**TaNbAl2O8 (Cm): the biaxial strain in the (001) plane required for a given minimum direct gap**

For TaNbAl2O8 (Cm), the biaxial strain in the (001) plane was sought at which the minimum direct gap equals 3.72 eV, within 0.01 eV. The answer was obtained from PBEsol calculations in VASP 6.6.1. Calculations are restricted to the settings 0, +1.2, +2.4 and +3.6 %, and no others can be run.

The search was started at 0 %, where 3.90 eV was obtained. Since the first run already used an extreme setting and its value came out too high, the search could only continue in one direction. The next run was made at +2.4 %, which gave 3.79 eV. The last two runs, joined by a straight line, reach the target at about +3.9 %. The run at +3.6 %, the nearest available setting, gave 3.72 eV. With this result the target of 3.72 eV is reached within the tolerance, and the search was ended after three runs.

The table below gives every run mentioned above, in the sequence in which it was carried out.

| strain (%) | minimum direct gap (eV) |
|---|---|
| 0 | 3.90 |
| 2.4 | 3.79 |
| 3.6 | 3.72 |